Calculations with PBEsol, run in GPAW, are used here to find the biaxial strain in the (001) plane that brings the density of Ni2PdRuGe4 (Pm) to 8.87 g/cm³ within 0.01 g/cm³. The calculations can only be run at a fixed set of settings: 0, +0.5, +1 and +1.5 %.

The search opens at 0 %, with a result of 9.00 g/cm³.

It is well established that stretching a crystal usually lowers its density. Given that the current value is too high, +0.5 % is the natural next choice, and it yields 8.95 g/cm³.

By a linear estimate from the last two runs, the target lies near +1.30 %. The run at +1.5 %, the nearest setting available, gives 8.87 g/cm³.

Close enough: the search is complete.